## Search for a target minimum optical phonon frequency among crystals of the WC type

Among 9 crystals of the WC type, one with a minimum optical phonon frequency of 267.27 cm⁻¹ within 8.00 cm⁻¹ is sought. Candidates are calculated one after another using PBEsol in the unnamed code.

The mean nearest-neighbour distance of every candidate is known from earlier calculations and is given in the following table.

| candidate | mean nearest-neighbour distance (Å) |
|---|---|
| AgPd | 2.7838 |
| InAg | 2.9191 |
| NbC | 2.2579 |
| GaAg | 2.7673 |
| CoW | 2.5988 |
| TiSe | 2.5689 |
| CoAg | 2.6650 |
| LiPt | 2.6277 |
| CuAg | 2.6892 |

For crystals of the WC type, previous results show a lower minimum optical phonon frequency in most cases where the mean nearest-neighbour distance is larger. This relation directs the search. CoAg is taken first and gives 99.48 cm⁻¹. Since the result is too low, TiSe is chosen next for its smaller mean nearest-neighbour distance (2.5689 Å). Its calculation yields 272.30 cm⁻¹. This crystal thus meets the target of 267.27 cm⁻¹ within the tolerance and ends the search after two runs.